## Adjusting biaxial strain in the (001) plane to reach a set mean nearest-neighbour distance for LaAlO3 (cubic perovskite)

This report covers a search for the biaxial strain in the (001) plane that gives LaAlO3 (cubic perovskite) a mean nearest-neighbour distance of 2.0311 Å within 0.0020 Å, based on revPBE+D3(BJ) calculations in CP2K. Calculations are restricted to the settings -2, -1, 0, +1 and +2 %.

The initial calculation is made at 0 % and returns 2.0464 Å. Status: the value is too high. It is known that stretching a crystal usually moves its atoms apart. Setting -2 % lies on the side this indicates, and its result is 2.0186 Å. A straight line through the last two runs reaches the target at about -1.1 %. The nearest available setting, -1 %, gives 2.0324 Å. This is within tolerance of the target, and the search ends.